Here the aim was a mean nearest-neighbour distance of 1.8223 Å, within 0.0300 Å, among 10 crystals that contain lutetium. Each candidate was calculated in turn at the PBE level in CP2K 2026.2. The table below lists the known mean atomic mass of each candidate.

| candidate | mean atomic mass (u) |
|---|---|
| Lu3GaO6 (R3) | 69 |
| Lu2Si2O7 (C2/m) | 47 |
| LuGaAg2O4 (P1) | 66 |
| Lu3InN (Pm-3m) | 131 |
| LuSc3N (Pm-3m) | 65 |
| LuScB2O6 (R-3) | 34 |
| LuVO4 (I4_1/amd) | 48 |
| CsLuSn2O6 (I-42m) | 64 |
| LuNiSb (half-Heusler) | 118 |
| Lu2CoPtC2 (Pmmm) | 105 |

Guided by earlier results for crystals that contain lutetium, candidates were chosen on the basis that a higher mean atomic mass mostly goes with a larger mean nearest-neighbour distance among them.

We began with Lu3InN, whose mean nearest-neighbour distance comes out as 2.5368 Å. Next, Lu3GaO6 was chosen for its lower mean atomic mass of 69 u, since the previous value was too high. It yields 2.1040 Å. Being too high, the value calls for a lower mean atomic mass. For Lu2Si2O7, with 47 u, the result is 1.7468 Å. From the last two results, a straight line meets the target at a mean atomic mass of roughly 52 u. Among those left, LuVO4 is nearest with 48 u, and its result is 1.8127 Å. Accordingly, this is the crystal being sought, found after four runs.